The question addressed here is which pressure gives NbN (rock salt) a mean nearest-neighbour distance of 2.1807 Å, with a tolerance of 0.0006 Å. The answer is obtained from PBEsol calculations in GPAW 26.7.0. Runs can be carried out at 0, 1.5, 3 and 4.5 GPa only.

The search begins at 0 GPa, where the result is 2.1857 Å. With the value too high, the relation that pressure usually brings the atoms closer together determines the side on which to continue. The run at 1.5 GPa returns 2.1825 Å. From the last two points, a linear estimate puts the target at roughly 2.3 GPa. Using 3 GPa, the nearest available setting, the calculation gives 2.1793 Å. The workflow reports no setting within the tolerance. The target of 2.1807 Å falls between the results for the adjacent settings 1.5 GPa and 3 GPa. The smaller deviation occurs at 3 GPa, which gives 2.1793 Å, and a straight-line interpolation between the two results reaches the target at about 2.3 GPa.

The runs described above are listed below in the order in which they were performed.

| pressure (GPa) | mean nearest-neighbour distance (Å) |
|---|---|
| 0 | 2.1857 |
| 1.5 | 2.1825 |
| 3 | 2.1793 |